Selection among crystals of space group P6/mmm by density

The search covers 12 crystals of space group P6/mmm. Target: a density of 8.432 g/cm³, tolerance 0.300 g/cm³. Each candidate is calculated separately with PBE in GPAW.

Each candidate's mean atomic mass is available in advance, as listed:

<table>
<tr><th>candidate</th><th>mean atomic mass (u)</th></tr>
<tr><td>MgB2</td><td>15</td></tr>
<tr><td>NaHg2</td><td>141</td></tr>
<tr><td>Mo</td><td>96</td></tr>
<tr><td>YCo6Ge6</td><td>68</td></tr>
<tr><td>LuMn6Ge2Sn4</td><td>87</td></tr>
<tr><td>Cs2Cd3As2Se</td><td>104</td></tr>
<tr><td>HfFe6Ge6</td><td>73</td></tr>
<tr><td>ZrCo6Ge6</td><td>68</td></tr>
<tr><td>TiFe6Ge6</td><td>63</td></tr>
<tr><td>ZrFe6Ge6</td><td>66</td></tr>
<tr><td>ScBe5</td><td>15</td></tr>
<tr><td>CaZn5</td><td>61</td></tr>
</table>

Among crystals of space group P6/mmm, mean atomic mass and density mostly rise together in earlier results: a higher mean atomic mass goes with a higher density. The search uses this.

ScBe5 is calculated first. Its density is 2.385 g/cm³. To raise the value, a crystal with a higher mean atomic mass is taken: Mo, at 96 u. Its result is 9.896 g/cm³. The last value is too high. Moving to a lower mean atomic mass, the next candidate is YCo6Ge6, with 68 u. It gives 8.238 g/cm³. This crystal meets the target of 8.432 g/cm³ within tolerance. The search ends after three runs.